The aim is to find, among 12 crystals that contain barium, a crystal whose elastic constant C12 is 79.0 GPa within 3.0 GPa. We use PET-OMAD-S in UPET and calculate one candidate at a time.

The table below lists the volume per atom of each candidate, taken from earlier calculations.

| candidate | structure | volume per atom (Å³) |
|---|---|---|
| Ba2ZnWO6 | Fm-3m | 13.3 |
| BaMg2AsP | P4mm | 28.5 |
| Ba2TiSnO6 | Fm-3m | 13.3 |
| BaHfAg2Sb4 | P4mm | 25.2 |
| BaHg2As2 | I4/mmm | 25.6 |
| BaInAs | P6_3/mmc | 30.6 |
| BaO | NiAs type | 20.1 |
| BaSrHf2O6 | P4/mmm | 14.0 |
| BaCuSF | P4/nmm | 18.4 |
| BaAlSiH | P3m1 | 20.4 |
| Ba2TiSbS6 | P-3m1 | 23.9 |
| Ba2TiNbO6 | Fm-3m | 13.1 |

Among crystals that contain barium, a larger volume per atom has in earlier results mostly gone with a lower elastic constant C12, and we use this to pick the next candidate. The first candidate is BaMg2AsP, and its elastic constant C12 comes out as 11.4 GPa. The result is below the target. Next is BaSrHf2O6, with a smaller volume per atom of 14.0 Å³, which gives 78.1 GPa. This is the crystal we were after, which ends the search after two runs.